**Finding the right thickness of a hydrogen-capped film with (11-20) faces for a chosen electron affinity in Ge3Sn (P3m1)**

Our target is an electron affinity of 2.71 eV for Ge3Sn (P3m1), within 0.04 eV, and the setting to vary is the thickness of a hydrogen-capped film with (11-20) faces. Each run is an r2SCAN calculation in the unnamed plane-wave code. The structures used here come from an earlier relaxation with PBEsol, a different method from the one used for the values. Only certain settings are open to the calculations here, namely 4.2, 6.2, 8.3 and 10.4 Å.

Starting at 10.4 Å, we obtain 3.52 eV. The search began at an extreme setting, and the result came out too high. That leaves settings on one side only. Trying 8.3 Å next gives 3.39 eV.

The change was in the right direction, though too small. Pushing on to 6.2 Å gives 3.08 eV. We are heading the right way but have not gone far enough, so 4.2 Å comes next. It gives 2.69 eV. Close enough to the target of 2.71 eV, that result ends the search.